The pressure at which FeCoPt (Imm2) reaches a given volume per atom

At what pressure does the volume per atom of FeCoPt (Imm2) come to 11.740 Å³, within 0.010 Å³? This is answered by calculations with PET-OMat-S, carried out in UPET. Within this data set, results can only be looked up at 0, 2, 4 and 6 GPa.

At 0 GPa, the first calculation gives 12.036 Å³. Because pressure lowers the volume per atom, a value that is too high tells us which side to search next. The next setting is 4 GPa, with a result of 11.793 Å³. Since the last step did not go far enough, 6 GPa is tried next, and it gives 11.742 Å³. The target is met at 6 GPa, with a result of 11.742 Å³. This took three runs.